**Finding the thickness of a film with (110) faces that gives CdTe (zinc blende) a chosen band gap**

The aim here is a band gap of 2.392 eV for CdTe (zinc blende), to within 0.040 eV, by adjusting the thickness of a film with (110) faces. Each trial is a calculation with r2SCAN in VASP. The crystal structures used here had been relaxed beforehand with a different method, PBEsol. Only the following settings can be computed: 4.6, 9.2, 13.8 and 18.4 Å.

A first calculation at 18.4 Å yields 1.622 eV. The first run already used a setting at one end of the available range, and its result came out too low. That leaves only settings on one side to try, so the next run uses 13.8 Å. It gives 1.734 eV.

Still short of the target, we push on to 9.2 Å. The run there yields 1.927 eV. The direction was right and the step too small. At 4.6 Å, further along, the result is 2.404 eV. This result is within the tolerance, which brings the search to an end.

For reference, all the runs mentioned so far are collected here in the order they were made.

| thickness (Å) | band gap (eV) |
|---|---|
| 18.4 | 1.622 |
| 13.8 | 1.734 |
| 9.2 | 1.927 |
| 4.6 | 2.404 |